# The volume per atom of GeSiC2 (P-6m2) as a function of strain along [0001] under uniaxial stress

We ask at which strain along [0001] under uniaxial stress the volume per atom of GeSiC2 (P-6m2) reaches 14.610 Å³, within 0.010 Å³. PBE+D3(BJ) calculations in VASP answer this. Calculations are available only at -1, -0.5, 0, +0.5 and +1 %.

At 0 %, the result is 14.476 Å³. The current result is too low. It is known that stretching a crystal usually gives it more volume. The search therefore moves to +0.5 %, which gives 14.542 Å³. The last two runs suggest, by a straight line, about +1.02 %. The closest setting we can use is +1 %. It yields 14.614 Å³. This is within the tolerance of the target, so the search stops.